Picking a crystal by its mean nearest-neighbour distance: a look at crystals that contain silicon

Among 13 crystals that contain silicon, we calculate the mean nearest-neighbour distance of one candidate at a time with PBE in the unnamed plane-wave code, looking for one within 0.030 Å of 1.633 Å. What we already know is the mean atomic mass of each crystal:

| candidate | mean atomic mass (u) |
|---|---|
| Si3Ge2 (Imm2) | 45.9 |
| HfTi3Si4 (Pmm2) | 54.3 |
| NbSi4C5 (P3m1) | 26.5 |
| CoNiPdIrSi8 (R3m) | 53.4 |
| Si3Sn (R3m) | 50.7 |
| ZrSiC2 (P6_3mc) | 35.8 |
| SiSn3O8 (Pmmm) | 42.7 |
| CoNiSi4 (Pmmn) | 38.3 |
| SnGeSiC (R3m) | 57.9 |
| SiO2 (C2) | 20.0 |
| NiIrRu2Si8 (R3m) | 56.5 |
| Si2SnC5 (P3m1) | 29.4 |
| ZrWSi2Ge2 (Amm2) | 79.4 |

Among crystals that contain silicon, a higher mean atomic mass has mostly gone together with a larger mean nearest-neighbour distance in earlier results. That helps decide which candidate to try. The search begins with Si2SnC5, giving 1.750 Å. The value lies above the target. A crystal with a lower mean atomic mass should help, so NbSi4C5 (26.5 u) is next, giving 1.920 Å. With NbSi4C5, the value moved away from the target rather than toward it. The mean atomic mass is a guide, not the whole answer, so we carry on. Since the value exceeds the target, the next candidate should have a lower mean atomic mass. This is SiO2, at 20.0 u, which yields 1.627 Å. That matches the target of 1.633 Å, so this crystal is the one the search was after.